A target maximum atomic spin moment among crystals of the NiAs type

We have 9 crystals of the NiAs type and want one whose maximum atomic spin moment is 4.4 μB, plus or minus 0.1 μB. One candidate at a time, we calculate it with PBE in CP2K 2026.2. The table below lists the density of states near the Fermi level for every candidate, taken from earlier calculations.

| candidate | DOS within 0.2 eV of the Fermi level (states/eV per atom) |
|---|---|
| MnAs | 0.6 |
| FePd | 0.9 |
| FeSi | 0.7 |
| CrTe | 0.4 |
| CrSb | 0.5 |
| CrAs | 0.6 |
| FeSe | 1.0 |
| MnBi | 0.5 |
| FeGe | 0.5 |

So for crystals of the NiAs type, the earlier results suggest a rule: when the density of states near the Fermi level is higher, the maximum atomic spin moment is mostly smaller. We use that to pick candidates.

Let's begin with FePd. Its maximum atomic spin moment is 3.0 μB. The result is below the target, so we pick a crystal with a lower density of states near the Fermi level, namely MnAs at 0.6 states/eV per atom, and get 3.6 μB. Since that's too low, we look for a lower density of states near the Fermi level. For CrTe the density of states near the Fermi level is 0.4 states/eV per atom, and the result is 4.3 μB. This is close enough to the target of 4.4 μB, so the search can stop with this crystal.